To find which of 13 crystals that contain oxygen has a density of 4.22 g/cm³ within 0.20 g/cm³, I calculated the candidates one by one using SIESTA 5.4.2 at the vdW-DF-C09 level. The search draws on the known mean atomic mass of each candidate, given in this table.

```
candidate  structure  mean atomic mass (u)
InOF            Fddd                  49.9
MgO        rock salt                  20.2
VInSi2O8       I-4m2                  29.2
CaCo2O6        P-31m                  28.2
Ba2TaAlO6      Fm-3m                  57.9
ScAlO3           R3c                  24.0
TiO2          P2_1/c                  26.6
Ca2TaBiO6     P2_1/c                  56.6
AlBO3           R-3c                  17.2
Ba2SnO4       I4/mmm                  65.3
MgSn3O4         I4mm                  55.6
HfO2          Pca2_1                  70.2
SnSiO4        Pmn2_1                  35.1
```

For crystals that contain oxygen, earlier results indicate that the density is mostly higher where the mean atomic mass is higher. I chose the candidates accordingly.

A first calculation for InOF gave 6.39 g/cm³.

To bring the value down, I chose CaCo2O6, whose mean atomic mass is lower at 28.2 u. Its result was 4.22 g/cm³.

That places the crystal within the tolerance, and the search among the candidates ended there.